Finding the biaxial strain in the (001) plane that gives PrLuSn6 (P4/mmm) a target density

For PrLuSn6 (P4/mmm), the biaxial strain in the (001) plane is varied until the density reaches 8.010 g/cm³ within 0.004 g/cm³. Each run is a SevenNet-0 calculation in SevenNet. Results are available for -0.8, 0, +0.8 and +1.6 %, and nowhere in between.

Starting at 0 % gives a value of 7.996 g/cm³. So far the result is too low, and stretching a crystal usually lowers its density. This points to −0.8 % as the next setting. It gives 8.011 g/cm³. With the target of 8.010 g/cm³ met within the tolerance, the search ends.